Selecting among crystals of space group Ccce by density

There are 8 crystals of space group Ccce to choose from. We look for one with a density of 7.33 g/cm³, within 0.08 g/cm³, calculating one candidate at a time with MACE-MPA-0 in MACE.

The following table gives the known mean atomic mass of each candidate.

| candidate | mean atomic mass (u) |
|---|---|
| AuSb4 | 137 |
| In4Au | 131 |
| Ag4Bi | 128 |
| In4Pd | 113 |
| IrSn4 | 133 |
| NiSn4 | 107 |
| In4Cu | 105 |
| In4Ag | 113 |

Earlier results for crystals of space group Ccce show that those with a higher mean atomic mass mostly have a higher density. This trend guides the choice of the next candidate.

The first candidate is Ag4Bi. Its density comes out as 9.60 g/cm³.

Since the value is too high, the next candidate should have a lower mean atomic mass. For In4Cu (105 u), the result is 7.28 g/cm³.

The result falls within the tolerance around the target. This crystal is therefore the one looked for, found after two runs.